# The band gap of crystals that contain nitrogen and the closest match to a target

Which of 10 crystals that contain nitrogen has a band gap of 6.1 eV, within 0.1 eV? The band gap is calculated with GLLB-SC in GPAW, one candidate at a time. Before these calculations, the structures had been relaxed with PBEsol. The table lists the known mean atomic mass of every candidate.

| candidate | structure | mean atomic mass (u) |
|---|---|---|
| YAl2Ga4InN8 | Pm | 40.5 |
| BaSrNF | R3m | 64.5 |
| Sc8AlInN10 | P4/m | 32.1 |
| HfSnN2 | Ima2 | 81.3 |
| Hf3N4 | Fd-3m | 84.5 |
| SrC2S2N2 | C2/c | 29.1 |
| Si5CN8 | I-4 | 18.9 |
| Ga8AsN7 | P3m1 | 45.7 |
| YSc2AlN4 | Cm | 32.7 |
| CaMg2N2 | P-3m1 | 23.3 |

Earlier results for crystals that contain nitrogen show that those with a higher mean atomic mass mostly have a smaller band gap. This guides the choice among the candidates.

Starting with Hf3N4, the result is 2.4 eV.

Too low, so the search moves to a lower mean atomic mass. The choice is SrC2S2N2, with 29.1 u, which gives 6.1 eV.

At 6.1 eV, SrC2S2N2 reaches the target of 6.1 eV, after two runs.